The question is which pressure brings the mean nearest-neighbour distance of RbNaPb2Cl6 (P4/mmm) to 2.8702 Å, within 0.0090 Å. Calculations with LDA in GPAW answer it. Runs are possible only at 0, 1.5, 3 and 6 GPa.

Starting at 0 GPa yields 2.9704 Å. So far the result is too high. Since pressure usually brings the atoms closer together, the next setting is 3 GPa. It gave 2.8667 Å. The value falls inside the tolerance. The search took two runs in all.